We have 11 crystals of two elements and want one with a minimum direct gap of 5.430 eV, give or take 0.200 eV. The minimum direct gap is obtained from TASK calculations in GPAW, for one candidate after another. Structural relaxation was carried out earlier with PBE and not repeated for these calculations. As a guide, the following table lists the mean atomic mass of each candidate, which is known beforehand.

```
candidate    structure  mean atomic mass (u)
CaS           P6_3/mmc                    36
GaN           wurtzite                    42
MgTe2             Pa-3                    93
SrF2          fluorite                    42
SiGe              C2/c                    50
HfO2            P2_1/c                    70
AlAs       zinc blende                    51
InP           wurtzite                    73
CaS          rock salt                    36
AlN        zinc blende                    20
SiO2            rutile                    20
```

For crystals of two elements, previous results suggest that the minimum direct gap is mostly smaller where the mean atomic mass is higher. The choice is guided by this.

For the first candidate, AlAs, the calculation gives 3.477 eV.

The result lies below the target. We therefore move to CaS (P6_3/mmc), with a lower mean atomic mass of 36 u, and obtain 4.758 eV.

The value is below the target, so we turn to a crystal with a lower mean atomic mass. For AlN, at 20 u, the result is 5.580 eV.

This result is within the tolerance of the target value, so the search stops, having needed three runs.